We want to find the pressure at which Ba2LaSbO6 (C2/m) has a lattice parameter a of 10.586 Å, within 0.020 Å. To find it, we use calculations with PW91, carried out in SIESTA 5.4.2. Calculations are available only at the following settings: 0, 3, 6 and 12 GPa.

We start at 6 GPa and obtain 10.495 Å. The value so far is too low. Since pressure usually shortens the lattice parameters, the next setting should lie on the side this indicates, so we try 0 GPa. It gives 10.663 Å.

A linear estimate from the last two runs puts the target at about 2.7 GPa. The nearest setting we can use is 3 GPa, and it gives 10.573 Å. The search therefore ends after three runs, since the result is within the tolerance.